**Search over biaxial strain in the (001) plane for a set strain normal to the plane of SiO2 (P4_12_12)**

The question is which biaxial strain in the (001) plane brings the strain normal to the plane of SiO2 (P4_12_12) to -0.53 %, within 0.06 %. Calculations with PBEsol in VASP answer it. Runs are possible only at -1.5, -0.75, +0.75 and +1.5 %.

At +1.5 %, the first result is 0.62 %. The first setting lay at the edge of the range. The resulting value was too high. The search could only continue in one direction. It continued with +0.75 %. The value there is 0.27 %.

The linear estimate from the last two runs is about -0.96 %. The closest setting on offer is -0.75 %. The result is -0.26 %. A straight line through the last two runs reaches the target near -1.51 %. The nearest available setting is -1.5 %. It gives -0.54 %. This meets the target of -0.53 % within the tolerance. The search stops after four runs.